Which of 12 crystals that contain hafnium has a formation energy of −0.669 eV/atom, within 0.100 eV/atom? The formation energy is calculated with PBEsol in VASP, one candidate at a time.

The search is guided by the mean atomic mass, which is known for all candidates:

| candidate | structure | mean atomic mass (u) |
|---|---|---|
| HfTa2NbN4 | P2/m | 86.2 |
| Hf3Fe3GePb2 | P-6 | 132.2 |
| HfCd2SiO6 | Cm | 52.7 |
| Hf2GeO3 | P-6m2 | 79.6 |
| ZrHfSi2O8 | Pm | 37.8 |
| Zr2Hf2TiN5 | Immm | 65.7 |
| ZrHfTiSiO8 | Imm2 | 39.5 |
| HfNiGe5 | P4/mmm | 85.8 |
| HfTa2NbMo4 | P4/mmm | 127.1 |
| BaCaHfSnO6 | F-43m | 57.1 |
| Hf4As4C | I4/mmm | 114.0 |
| ZrHf3Si4 | Pc | 92.4 |

For crystals that contain hafnium, earlier results indicate that a higher mean atomic mass mostly goes with a higher formation energy. The search uses this relation. The search begins with HfCd2SiO6, and the result is −2.204 eV/atom. The value is too low. Moving to a higher mean atomic mass, we calculate HfTa2NbN4, whose mean atomic mass is 86.2 u, and obtain −1.353 eV/atom. From a linear estimate, the target corresponds to a mean atomic mass of roughly 113.1 u. We therefore calculate Hf4As4C, whose mean atomic mass of 114.0 u is nearest to this, and obtain −0.292 eV/atom. Since the value exceeds the target, we turn to a crystal with a lower mean atomic mass, ZrHf3Si4 (92.4 u). Its result is −0.933 eV/atom. The search ends here without a result. According to the results so far and the rule that guided the search, the mean atomic mass of the wanted crystal should lie in the interval from 92.4 u to 114.0 u. No untried candidate has a mean atomic mass in that interval. The closest value, −0.933 eV/atom, belongs to ZrHf3Si4.